The question is this. At what biaxial strain in the (110) plane does the mean nearest-neighbour distance of Al4CuRu (P4/mmm) reach 2.5254 Å, within 0.0010 Å? We answer it with PBEsol calculations in VASP 6.6.1. We can only run the calculations at -1.5, -0.75, 0, +0.75 and +1.5 %.

Run one, at 0 %, returns 2.5175 Å. The result so far is too low. Physics gives a guide here: stretching a crystal usually moves its atoms apart. Following it, we choose +1.5 % and obtain 2.5273 Å. Somewhere between 0 % and +1.5 % the target is reached. The next run, at +0.75 %, gives 2.5221 Å. Here no setting is good enough. The target, 2.5254 Å, lies between the results for +0.75 % and +1.5 %, which are neighbours. Both are outside the tolerance. Of the two, +1.5 % comes closest with 2.5273 Å. Interpolating linearly, the target would be reached at about +1.23 %.